This page tracks a search among 11 crystals with the rock-salt structure. The goal is a lattice parameter a of 4.293 Å, give or take 0.070 Å. Candidates are calculated one by one with BLYP+D3(BJ) in the unnamed code. The table below gives the known mean atomic mass of each candidate.

| candidate | mean atomic mass (u) |
|---|---|
| YSb | 105 |
| KBr | 60 |
| ZrN | 53 |
| ZrC | 52 |
| SnAs | 97 |
| NiO | 37 |
| CdO | 64 |
| HgS | 116 |
| HfC | 95 |
| MnO | 35 |
| MnSe | 67 |

We pick candidates using earlier results for crystals with the rock-salt structure. In that group, mean atomic masses and lattice parameters a mostly rise together. The first candidate is SnAs. Its lattice parameter a comes out as 5.764 Å. This is too high. So we pick a crystal with a lower mean atomic mass: NiO, at 37 u. It gives 4.216 Å. The result is below the target. The next candidate should have a higher mean atomic mass. We take ZrC, whose mean atomic mass is 52 u, and get 4.676 Å. The mean atomic mass range left open by the search is 37 u to 52 u. This range follows from the results so far and the rule used to pick candidates. There are no untried candidates inside it. The search therefore ends here, after three runs. Of the crystals tried, NiO came closest with 4.216 Å.